Target mean nearest-neighbour distance for Ba2TiSnO6 (Pmm2): a scan over biaxial strain in the (001) plane

The aim is to find the biaxial strain in the (001) plane at which the mean nearest-neighbour distance of Ba2TiSnO6 (Pmm2) reaches 2.1518 Å, within 0.0010 Å. Calculations with MACE-MPA-0 in MACE answer this. Only the settings -1.5, -0.75, 0, +0.75 and +1.5 % were available for the runs.

The first run, at 0 %, gives 2.1540 Å. The result so far is too high. It is known that stretching a crystal usually moves its atoms apart. The next run therefore uses -0.75 %. It gives 2.1480 Å. The settings -0.75 % and 0 % are neighbours, and their results bracket the target of 2.1518 Å. Both results miss the tolerance. The closest result, 2.1540 Å, comes from 0 %. Interpolating linearly between the two gives an estimate of about -0.27 %.